**Finding the biaxial strain in its plane at which NbWS4 (single layer) reaches a given density of states near the Fermi level**

Question: which biaxial strain in its plane gives NbWS4 (single layer) a density of states near the Fermi level of 0.94 states/eV per atom, to within 0.01 states/eV per atom? Runs with tblite at the GFN1-xTB level settle it. The possible settings are 0, +1, +2 and +4 %, and no others.

A first calculation at 0 % yields 0.80 states/eV per atom. With the first run at an extreme setting and its value too low, the search can only continue to one side. +2 % gives 0.88 states/eV per atom.

From a straight line through the last two runs, the estimate is +3.5 %. The run at +4 %, nearest to it, gives 0.94 states/eV per atom. This lies close enough to the target of 0.94 states/eV per atom, and the search is complete after three runs.